My aim in this section is to find the biaxial strain in the (0001) plane at which WS2 (R3m) attains a band gap of 1.03 eV, to within 0.01 eV. The calculations were done with MS2, using GPAW 26.7.0. The atomic positions and cell shapes are those obtained by an earlier relaxation with PBE+D3(BJ). Calculations are available only at the following settings: -4.5, -3, -1.5 and 0 %.

I started the search at 0 %, where the value comes out as 0.99 eV.

I began at one end of the range of settings, and the result there was too low. All remaining candidates lie on the opposite side, so the second run uses -1.5 %. It gives 1.03 eV.

The result falls within the tolerance, and two runs were enough to reach it.